At which pressure does the volume per atom of Nb (bcc) reach 18.163 Å³? We allow a tolerance of 0.100 Å³ and find the answer with GFN1-xTB calculations in tblite. To answer this, we work with a short list of settings: 0, 4, 8 and 16 GPa. No other settings can be used for the runs.

Our first calculation is at 0 GPa, and the result is 19.077 Å³.

The value so far is too high. We know that pressure lowers the volume per atom, so the next setting should lie on the side this points to. We try 4 GPa, which gives 18.413 Å³.

We moved in the right direction, but not far enough. So we go on to 8 GPa and get 17.893 Å³.

Between 4 GPa and 8 GPa there is no further setting to try, and the target of 18.163 Å³ falls between their results. Since neither lies within the tolerance, no setting matches. Of the two, 4 GPa comes closest, giving 18.413 Å³. Joining the two results by a straight line, we would reach the target at about 5.9 GPa.